Candidates from 9 crystals that contain phosphorus are calculated one by one with PET-OMAD-S in UPET until one has a density of 4.7 g/cm³ within 0.1 g/cm³. The known mean atomic mass of the candidates is as follows:

```
candidate       structure  mean atomic mass (u)
Nb2Cd3Sb3P            R3m                102.14
In4BP5                 Cm                 62.50
In2AsP               P3m1                 83.88
LiAlPCl               R3m                 25.09
SrTaP2Cl             Ima2                 73.19
In4AsP3              Amm2                 78.39
AlGa3P3N              R3m                 42.88
In6SbAs4P              R3                 95.11
Al5GaIn6As2P10         P1                 56.38
```

Since earlier results for crystals that contain phosphorus show that a higher mean atomic mass mostly goes with a higher density, the choice follows this trend.

We start with LiAlPCl, whose density comes out as 1.9 g/cm³. Since the result is too low, we turn to a higher mean atomic mass and take In4AsP3 (78.39 u). It gives 5.0 g/cm³. Linearly, the last two results point to a mean atomic mass of about 73.23 u. Among the remaining candidates, SrTaP2Cl (73.19 u) is closest. It gives 5.4 g/cm³. Against the rule of thumb, SrTaP2Cl moved the result away from the target. The mean atomic mass is evidently not the only factor, and the search goes on. A lower mean atomic mass should lower the result, so In4BP5 (62.50 u) is calculated next, giving 4.7 g/cm³. It is thus the crystal sought, identified after four runs.